### Solution: choosing the pressure that gives Al3B5N8 (Pmm2) its wanted band gap

Question: which pressure gives Al3B5N8 (Pmm2) a band gap of 5.918 eV, within 0.010 eV? It is answered by runs with GLLB-SC in GPAW 26.7.0. All structures come from an earlier relaxation with rev-vdW-DF2, a different method. At settings other than 0, 0.5, 1 and 2 GPa, no runs are possible.

At 0 GPa, the first run gives 5.849 eV.

Result of the first run: too low, at an extreme setting. That leaves the settings on one side only. Next: 1 GPa, which gives 5.981 eV.

A straight line through the last two runs reaches the target at about 0.52 GPa. The nearest available setting is 0.5 GPa, which gives 5.915 eV.

Here the result meets the target of 5.918 eV within the tolerance, and the search is finished.

The table below collects every run from the steps above, in the order they were carried out.

```json
[
  {"pressure (GPa)": 0, "band gap (eV)": 5.849},
  {"pressure (GPa)": 1, "band gap (eV)": 5.981},
  {"pressure (GPa)": 0.5, "band gap (eV)": 5.915}
]
```